# Screening crystals that contain aluminium for a target band gap

Question: which of 11 crystals that contain aluminium reaches a band gap of 0.44 eV, to within 0.08 eV? Candidates are run one after another with PBE in VASP 6.6.1. Here is the formation energy for each candidate, taken from earlier calculations.

```
candidate          formation energy (eV/atom)
Al3Sb2P (I-4m2)                         -0.25
ScAlIn2N4 (P4mm)                        -0.50
Al4Sb3As (Amm2)                         -0.22
AlGa5N6 (P31m)                          -0.62
Al2Ga2SbN3 (P3m1)                       -0.64
AlGa3S6 (Cm)                            -0.68
AlSbO4 (P3_221)                         -1.90
Al5In3N8 (Cm)                           -0.79
Al5P4N (R3m)                            -0.58
AlGaAsN (I-4m2)                         -0.33
Al4B4P7N (Cm)                           -0.19
```

Earlier results for crystals that contain aluminium show that those with a higher formation energy mostly have a smaller band gap. This helps decide which candidate to try next. We start with AlGa5N6, which gives 2.09 eV. The result is above the target, so the next candidate should have a higher formation energy. Al4B4P7N, with -0.19 eV/atom, comes out at 0.00 eV. Drawing a straight line through the last two points, the target should sit near a formation energy of -0.28 eV/atom. Al3Sb2P is nearest among those left, with -0.25 eV/atom, and comes out at 0.82 eV. That is too high, so next comes a crystal with a higher formation energy: Al4Sb3As, at -0.22 eV/atom. It gives 0.42 eV. Al4Sb3As comes out at 0.42 eV, close enough to 0.44 eV. In all, the search needed four runs.